**Candidates among crystals that contain arsenic for a chosen band gap**

The search covers 9 crystals that contain arsenic, and ends when a candidate with a band gap of 0.57 eV, within 0.05 eV, is found. Each PBE+D3 calculation is done in CP2K 2026.2. All structures used here had previously been relaxed with PBEsol.

For each candidate, the mean atomic mass is known in advance:

```
candidate    structure  mean atomic mass (u)
AlGaIn2As4          Cm                    78
BSbAsP             R3m                    60
Al5As2P3         I-4m2                    38
GaIn3As2N2       P-4m2                    74
Ga8As7P           P3m1                    70
BBiAsP             R3m                    81
Ga4InSb3As2        R3m                    91
Al2GaInAsP3         Pm                    51
Ga5As2P3         I-4m2                    59
```

Earlier results for crystals that contain arsenic show that those with a higher mean atomic mass mostly have a smaller band gap, which guides the choice of candidate.

1. The search starts with AlGaIn2As4, which gives 0.15 eV.
2. As the result is too low, the search moves to a lower mean atomic mass, choosing Ga8As7P (70 u). This gives 0.55 eV.

The target is met by Ga8As7P, at 0.55 eV, after two runs.